The aim is to find, among 10 crystals that contain gallium, one with a minimum direct gap of 1.0 eV within 0.1 eV. Candidates are calculated one at a time with r2SCAN in VASP. The structures used were those relaxed previously with PBEsol, a separate method. The table below gives the known mean atomic mass of every candidate.

```
candidate    structure  mean atomic mass (u)
AlGaIn2N4         P3m1                 47.80
AlGa4In2Sb7       Imm2                 99.13
AlGa2BN4            Cm                 29.16
Al2GaBAs4           Cm                 54.27
AlGaSe3             Cm                 66.72
Al4GaSb5           R3m                 78.65
AlGaSe3           R-3c                 66.72
GaCuO2        P6_3/mmc                 41.32
Zr2GaTlO6         Amm2                 55.25
GaN          NiAs type                 41.87
```

Among crystals that contain gallium, a higher mean atomic mass has in earlier results mostly gone with a smaller minimum direct gap. The search makes use of this. For the first candidate, AlGaSe3 (Cm), the minimum direct gap is found to be 1.3 eV. Since the result is too high, Al4GaSb5 is chosen next for its higher mean atomic mass of 78.65 u. The result is 1.0 eV. This crystal is the one sought, and the search ends here.